The question is which of 10 crystals of space group Pm-3m reaches an effective electron mass of 0.22 mₑ, to within 0.04 mₑ. Each candidate is calculated in turn using PBE in VASP. Values of band gap from earlier calculations are collected for all candidates in the following table.

```
candidate  band gap (eV)
RbNa3F4              4.7
Na3LiH4              3.6
Sr3PbF8              5.2
Ca3ZnO4              1.0
Mg3PbF8              4.2
Ba3PbSe4             1.6
K3TlCl4              3.5
BaPb3Se4             0.7
Ba4Se3O              1.4
Ca3PbF8              5.1
```

Earlier results for crystals of space group Pm-3m show that those with a larger band gap mostly have a larger effective electron mass. This was used to guide the choice of the next candidate. For the first candidate, Sr3PbF8, the result is 1.09 mₑ. This is too high, so a crystal with a smaller band gap is next: Ca3ZnO4, whose band gap is 1.0 eV. It gives 0.19 mₑ. The search stopped here, since this crystal gives the required value within the tolerance.